This workflow searches for the share of Ga replaced by Si that brings the density of CaGa4 (C2/m) to 3.5 g/cm³ (tolerance 0.1 g/cm³). Each run is a PBE calculation in CP2K. Runs are possible at 0, 25, 50 and 75 % and at no other setting.

The first run, at 75 %, gives 3.3 g/cm³. With the first run at the limit of the range giving too low a value, the remaining settings all lie on one side of it. Of these, 50 % is taken next. The result is 3.9 g/cm³. As the neighbouring settings 50 % and 75 % bracket 3.5 g/cm³ but both miss the tolerance, the search closes without a result. The nearest value is 3.3 g/cm³, obtained at 75 %, and a straight line between the two results meets the target at approximately 67 %.